We look for the pressure at which SnPb4Se2S3 (I4/mmm) has a lattice parameter a of 4.201 Å, within 0.005 Å, using PET-OMAD-S calculations in UPET 0.3.1. Calculations are available only at the following settings: 0, 1, 2 and 4 GPa.

The first run, at 0 GPa, gives 4.216 Å. The value so far is too high. Since pressure usually shortens the lattice parameters, the next run moves to 2 GPa, which gives 4.167 Å. The last two runs, joined by a straight line, point to about 0.6 GPa. The run at 1 GPa, the nearest setting, gives 4.191 Å. Between the neighbouring settings 0 GPa and 1 GPa the result passes the target value of 4.201 Å, but neither lies within the tolerance. The best available setting is 1 GPa, which gives 4.191 Å. Interpolating linearly puts the target at about 0.6 GPa.